Selecting the biaxial strain in the (001) plane for a given density in AlGaO3 (Cm)

The aim is to determine the biaxial strain in the (001) plane at which the density of AlGaO3 (Cm) reaches 4.731 g/cm³ to within 0.010 g/cm³. The question is addressed through calculations with PBEsol in VASP. Runs were possible at -1, 0, +1 and +2 % only, and the discussion below is confined to these settings.

The first calculation, at 0 %, gives 4.804 g/cm³.

At +1 %, the calculation gives 4.737 g/cm³. This setting was selected because the preceding value was too high and because stretching a crystal usually lowers its density.

With this result, the target of 4.731 g/cm³ is met within the tolerance, and the search concludes after two runs.